Which of these 14 crystals that contain selenium has a band gap of 4.08 eV, within 0.10 eV? We find out by calculating one candidate after another with HSE06 in VASP 6.6.1. Before these calculations, the structures had been relaxed with r2SCAN.

The mean atomic mass of every candidate is already known:

```
candidate,mean atomic mass (u)
AlAgSiTe3Se (P1),89
Zn2CdSeS2 (Cmc2_1),64
LiGaSiSe4 (I-4),60
ZnPbSe2 (Pmn2_1),108
Mg3SeS2 (Cm),36
Sr2TeSe (R-3m),95
CsScSe2 (R-3m),84
GaAgSiSe4 (I-4),75
Zn2HgSe2S (Imm2),87
AlAgSe2 (P6_3/mmc),73
Rb2Se (antifluorite),83
Hg4Te2SeS (P3m1),146
Pb2SeS (P4/nmm),131
In2CuAsSe2 (I-4m2),88
```

Among crystals that contain selenium, a higher mean atomic mass has mostly gone with a smaller band gap in earlier results, so the search uses that.

1. We start with Rb2Se, which gives 2.68 eV.
2. Below target. Next is Mg3SeS2, with a lower mean atomic mass of 36 u. Result: 4.04 eV.

So this is the crystal we were looking for.